The minimum direct gap of GaInTeS (Pmn2_1) is to be brought to 0.840 eV, within 0.020 eV, by varying the strain along [100] under uniaxial stress. Each run is a PBEsol calculation in FLEUR. Only the settings -1.5, 0, +1.5 and +3 % are available for runs.

A first run at +3 % yields 0.779 eV.

With the first run at the edge of the range already too low, the remaining candidates all lie on one side. The next is +1.5 %, with 0.880 eV. The search ends without a match. Between +1.5 % and +3 % the result passes through 0.840 eV, but neither run falls within the tolerance. +1.5 % comes closest with 0.880 eV, and a straight line between the two results suggests about +2.1 %.